I searched for the biaxial strain in the (0001) plane at which the calculated strain normal to the plane of GaN (wurtzite) equals -0.774 % within 0.080 %. All runs used PET-OMat-S in UPET. I could run the calculations only at the following settings: -2, -1, +1 and +2 %.

A first run at -1 % resulted in 0.396 %. It is known that a crystal that is stretched in a plane usually gets thinner across it. Because the current value was too high, this pointed to +2 % as the next setting, and the run there gave -0.783 %. With this value inside the tolerance, I ended the search, having made two runs.